An electron affinity of 3.25 eV, within 0.06 eV, was sought among 10 films with (11-20) faces by calculating one candidate at a time with PBE in VASP. Prior to these calculations, the structures were relaxed with PBEsol.

Values of the band gap, obtained in earlier calculations, are available for all candidates and are listed below.

```
candidate,crystal structure,film,band gap (eV)
MgZnO2(11-20),R-3m,9.0 Å,1.1
BaTaSbO6(11-20),P312,8.1 Å,2.4
Be3CdSeS3(11-20),R3m,9.0 Å,1.8
MgZnPI(11-20),P3m1,4.3 Å,2.3
Al2Ga2InSb5(11-20),R3m,8.8 Å,0.7
GaAlAs2(11-20),R3m,8.0 Å,1.0
Al3AsP2(11-20),P3m1,9.8 Å,0.9
Mg2Zn2CdS5(11-20),R3m,5.9 Å,2.6
B2PN(11-20),P3m1,5.8 Å,0.9
SnC(11-20),wurtzite,"7.1 Å, H-capped",2.6
```

In the search, use was made of the tendency, seen in earlier results for films with (11-20) faces, of a larger band gap to go mostly with a smaller electron affinity. First, Al3AsP2(11-20) was calculated, yielding an electron affinity of 4.66 eV. Too high a result led to the choice of a crystal with a larger band gap, namely MgZnPI(11-20) (2.3 eV), which yielded 3.28 eV. The search was accordingly concluded, this crystal being the one that was looked for.